**The density of Sr2TaRuO6 (P4/mmm) as a function of biaxial strain in the (001) plane**

At what biaxial strain in the (001) plane does Sr2TaRuO6 (P4/mmm) attain a density of 7.40 g/cm³, to within 0.01 g/cm³? Calculations with PBEsol in VASP 6.6.1 are used to answer this. Calculations are available only at the following settings: -0.8, 0, +0.8 and +1.6 %.

The search begins at 0 %, where the result is 7.30 g/cm³.

The result up to this point is too low. Given that stretching a crystal usually lowers its density, the setting -0.8 % is examined next. It gives 7.40 g/cm³.

This value satisfies the tolerance, and the search therefore ends.